This entry identifies which of 13 crystals of space group Pbca has a lattice parameter a of 6.5571 Å, within 0.0800 Å. It calculates the lattice parameter a for one candidate at a time with PET-MAD-S 1.6 in UPET.

The candidates and their known mean atomic masses are as follows.

```json
[
  {"candidate": "TiO2", "mean atomic mass (u)": 27},
  {"candidate": "CoSbS", "mean atomic mass (u)": 71},
  {"candidate": "PdSe2", "mean atomic mass (u)": 88},
  {"candidate": "ZnBi", "mean atomic mass (u)": 137},
  {"candidate": "CdP", "mean atomic mass (u)": 72},
  {"candidate": "SnO2", "mean atomic mass (u)": 50},
  {"candidate": "CdAs", "mean atomic mass (u)": 94},
  {"candidate": "SiO2", "mean atomic mass (u)": 20},
  {"candidate": "AuSn2", "mean atomic mass (u)": 145},
  {"candidate": "In2O3", "mean atomic mass (u)": 56},
  {"candidate": "CdSb", "mean atomic mass (u)": 117},
  {"candidate": "GeO2", "mean atomic mass (u)": 35},
  {"candidate": "WO3", "mean atomic mass (u)": 58}
]
```

Among crystals of space group Pbca, a higher mean atomic mass mostly goes with a larger lattice parameter a, according to earlier results. The search uses this to choose candidates. A calculation for GeO2, the first candidate, gives a lattice parameter a of 4.9695 Å. That is too low, so the next candidate has a higher mean atomic mass: CdSb, with a mean atomic mass of 117 u. It gives 6.5292 Å. This crystal meets the target of 6.5571 Å, so no further candidate follows.